# Finding a chosen electron affinity among films that contain phosphorus

Using the unnamed code with PBE, candidates among 10 films that contain phosphorus are calculated one by one until one has an electron affinity of 4.54 eV, within 0.06 eV.

Each candidate already has a calculated band gap. These are:

| candidate | crystal structure | film | band gap (eV) |
|---|---|---|---|
| In6Sb3AsP2(10-10) | P31m | 6.7 Å | 0.77 |
| AlGa2AsP2(11-20) | P3m1 | 5.9 Å | 0.47 |
| LiMgP(10-10) | P-62m | 11.3 Å | 0.64 |
| Ga5InAs3P3(10-10) | P31m | 18.1 Å | 0.93 |
| Al4GaAs4P(11-20) | R3m | 6.0 Å | 0.39 |
| LiZnP(110) | half-Heusler | 6.1 Å | 0.81 |
| Al5Ga5In5As9P6(010) | – | 10 Å, P at the surface | 0.83 |
| AlGa2As2P(11-20) | P3m1 | 6.0 Å | 0.42 |
| Al3In3Sb2AsP3(10-10) | P31m | 12.6 Å | 0.68 |
| GaP(110) | zinc blende | 5.8 Å | 0.51 |

Guide for the choice: in earlier results for films that contain phosphorus, a larger band gap mostly comes with a smaller electron affinity. First candidate: Al4GaAs4P(11-20), with an electron affinity of 4.97 eV. Since the value is too high, a crystal with a larger band gap is chosen next. This is GaP(110), with 0.51 eV, and it gives 4.91 eV. The result is above target. Next comes LiMgP(10-10), whose band gap is larger at 0.64 eV, and it gives 3.13 eV. Closest so far: GaP(110), at 4.91 eV. The search rule and the results point to a band gap from 0.51 eV to 0.64 eV for the wanted crystal, and no untried candidate has one in that range. Search closed after three runs with no crystal found.